We sought the biaxial strain in the (010) plane at which the mean nearest-neighbour distance of Si6GeC (Pm) reaches 2.1683 Å to within 0.0020 Å, using PBEsol calculations in VASP 6.6.1. Runs are available at 0, +1, +2 and +3 % and at no other settings.

The first calculation, at +2 %, gave 2.1642 Å.
The current result was too low, and given that stretching a crystal usually moves its atoms apart, the appropriate next setting was +3 %. This run returned 2.1746 Å.
Although the target of 2.1683 Å is bracketed by the results for +2 % and +3 %, two neighbouring settings, neither lies within the tolerance, so the search stops without a match. The closest result is 2.1642 Å, obtained with +2 %. Interpolating linearly, the target would be reached at roughly +2.4 %.